**Setting the mean nearest-neighbour distance of Pb2TeSe (Pmmm) through the choice of share of Se replaced by S**

Which share of Se replaced by S gives Pb2TeSe (Pmmm) a mean nearest-neighbour distance of 3.015 Å, within 0.004 Å? Runs with PBEsol in VASP 6.6.1 settle it. Calculations are limited to the settings 0, 33.3, 66.7 and 100 %.

The run at 0 % comes first and returns 3.091 Å. The first run used an end setting of the range and its result was too high, so only settings on one side remain. The next is 33.3 %, which gives 3.063 Å. A linear estimate based on the last two runs gives about 90 %. The closest setting available is 100 %, with 3.017 Å. That meets the target 3.015 Å within the tolerance. Search complete after three runs.